Setting the minimum direct gap of Sc2In2P3F3 (C2): a search over strain along [010] under uniaxial stress

Calculations with PBEsol in GPAW determine the strain along [010] under uniaxial stress at which Sc2In2P3F3 (C2) has a minimum direct gap of 0.39 eV, to within 0.01 eV. Runs are available only at -3, -1.5, 0, +1.5 and +3 %.

First run, at -1.5 %: 0.41 eV. The result exceeds the target, but one point does not fix the direction. Second run at +1.5 %: 0.47 eV. From a straight line through the two latest results, the target is expected near -2.5 %. At -3 %, the nearest setting available, the result is 0.38 eV. This is within tolerance. The search ends.